Our aim is a density of 6.25 g/cm³ for Al2Ru (I4/mmm), within 0.01 g/cm³. The setting to vary is the strain along [100] under uniaxial stress, and each run is a PBEsol calculation in CP2K 2026.2. Runs can be done at -1, 0, +1 and +2 %, but not at any setting in between or beyond.

Our starting point is 0 %, which gives 6.22 g/cm³. So far the value is too low. Since stretching a crystal usually lowers its density, the next setting to try is -1 %, which gives 6.25 g/cm³. That falls close enough to 6.25 g/cm³, and the search is done.